## The biaxial strain in the (001) plane at which Ge (P4_32_12) reaches the wanted minimum direct gap

The aim was a minimum direct gap of 0.65 eV for Ge (P4_32_12), within 0.01 eV, by adjusting the biaxial strain in the (001) plane. All runs were MS0 calculations in VASP 6.6.1. The crystal structures themselves come from an earlier relaxation with HSE06. The calculations can only be run at -0.5, 0, +0.5 and +1 %.

To begin with I did a run at 0 % and got 0.67 eV. Too high, then, though from one point there's no telling which way to go. I therefore did a second run at −0.5 %, which came out at 0.69 eV. Fitting a straight line to the last two runs points to about +0.50 %. The run at +0.5 %, as close to that as the settings allow, gave 0.65 eV. That falls within the tolerance, so no further runs were needed.